This search covers 12 crystals that contain aluminium. The goal is a band gap of 4.528 eV within 0.100 eV, and we calculate candidates one at a time using G0W0@PBEsol in VASP. The geometries come from an earlier relaxation with PBEsol.

Below is the mean atomic mass for all candidates, known before the search starts.

| candidate | structure | mean atomic mass (u) |
|---|---|---|
| Al2GaN3 | I-4m2 | 27.6 |
| AlGa3Sb4 | P-43m | 90.4 |
| Al2AsP | Pmn2_1 | 40.0 |
| AlB3As4 | P-43m | 44.9 |
| AlIn2Sb3 | I-4m2 | 103.7 |
| Sc2AlInN4 | P4/mmm | 36.0 |
| AlGa2N3 | P6_3mc | 34.7 |
| AlAs | wurtzite | 51.0 |
| Sc2AlGaN4 | P3m1 | 30.3 |
| Al4GaAs5 | I-4 | 55.2 |
| ScAlO3 | P6_3/mmc | 24.0 |
| ScAl2GaN4 | P3m1 | 28.1 |

For crystals that contain aluminium, earlier calculations suggest that the mean atomic mass and the band gap tend to move in opposite directions: a higher mean atomic mass mostly means a smaller band gap. That guides which candidate to try. The search begins with AlAs. Its band gap is 2.365 eV. That is too low, so a crystal with a lower mean atomic mass is next: ScAlO3, whose mean atomic mass is 24.0 u. It gives 5.037 eV. Following a straight line through the two latest results, we aim for a mean atomic mass of about 29.1 u. That points to ScAl2GaN4 (28.1 u), which gives 4.429 eV. This crystal meets the requirement, which finishes the search after three runs.